Target: a volume per atom of 20.1 Å³ ± 0.1 Å³ for Ge2SeS (R-3m), by adjusting the pressure. Calculations: PBE, VASP. The calculations can be run at 0, 2, 4 and 6 GPa and at no other settings.

The first run, at 0 GPa, gives 21.3 Å³. The current result is too high, and pressure lowers the volume per atom. The search therefore moves to 2 GPa and obtains 20.7 Å³. A straight line through the two latest runs hits the target near 4.0 GPa, so the next run is at 4 GPa. It gives 20.1 Å³. This is within the tolerance, so the search ends.